Find which of 14 crystals of space group P-43m has a maximum zone-centre phonon frequency without LO shift within 20 cm⁻¹ of 775 cm⁻¹. Each candidate is calculated in turn, using LDA in the unnamed plane-wave code.

The following table lists the volume per atom for each candidate, taken from earlier calculations.

```
candidate  volume per atom (Å³)
Si3SnC4                  11.328
Ta4GeC3                  15.580
In4SbP3                  26.773
ZnCd3Te4                 31.315
Al3BAs4                  19.837
In4Sb3P                  31.181
AlIn3P4                  23.431
Nb4GeC3                  15.680
Al4PN3                   12.322
AlGa3P4                  19.715
Si4GeC3                  12.332
Al3BN4                    9.014
Al3BP4                   17.636
Ti4Ge3C                  19.553
```

We are guided by earlier results for crystals of space group P-43m: where the volume per atom is larger, the maximum zone-centre phonon frequency without LO shift is mostly lower.

1. Starting with Al4PN3, the calculated maximum zone-centre phonon frequency without LO shift is 591 cm⁻¹.
2. The value is too low. Moving to a smaller volume per atom, Al3BN4 (9.014 Å³) gives 774 cm⁻¹.

We have found the crystal matching 775 cm⁻¹, after two runs.